This brief records a search for the number of layers that brings the band gap of HfSeS (C2/m) to 0.567 eV, to within 0.007 eV, using PBE+D3(BJ) as implemented in VASP 6.6.1. Only the settings 1, 2, 3 and 5 layers are accessible to the calculations.

Starting at 5 layers, the value obtained is 0.434 eV. An extreme setting was used for the first run, and the resulting value fell short of the target. The remaining settings all lie on one side of it. Of these, 2 layers came next and gave 0.505 eV. The last step went in the right direction but not far enough, so 1 layer is tried next. It gives 0.571 eV. With this result inside the tolerance, the search stops.

For reference, every run from the preceding account is given below in the sequence in which it was made.

```
layers,band gap (eV)
5,0.434
2,0.505
1,0.571
```